We want to find the biaxial strain in the (001) plane at which K2PtCl6 (Fm-3m) has a band gap of 1.35 eV, give or take 0.01 eV. To get there, we run PBEsol in SIESTA. Keep in mind that the choices are -2.25, -1.5, -0.75 and 0 %. We can't do a run at any other setting.

We start at -0.75 % and get 1.47 eV. We're over the target. To see which way things go, we try -1.5 %, and that gives 1.41 eV.

If you draw a straight line through the last two points, it reaches the target near -2.25 %. So we go to -2.25 %, the closest available, and get 1.35 eV. That lands inside the tolerance around the target of 1.35 eV, so we stop.

Here are all the runs from above, in the order we did them.

```
strain (%)  band gap (eV)
-0.75                1.47
-1.5                 1.41
-2.25                1.35
```